The aim is a volume per atom of 13.385 Å³ (tolerance 0.200 Å³) for SiSbAsO7 (P6_3), to be reached by adjusting the pressure. All runs are carried out with SevenNet at the SevenNet-l3i5 level. The available settings are restricted to 0, 5, 10 and 20 GPa.

Starting at 0 GPa, the calculation yields 14.417 Å³. Because pressure lowers the volume per atom, a value that is too high indicates on which side the search should continue. Accordingly, 5 GPa is tried next, and 13.399 Å³ is obtained. The result agrees with the target, 13.385 Å³, to within the tolerance. The search is therefore stopped.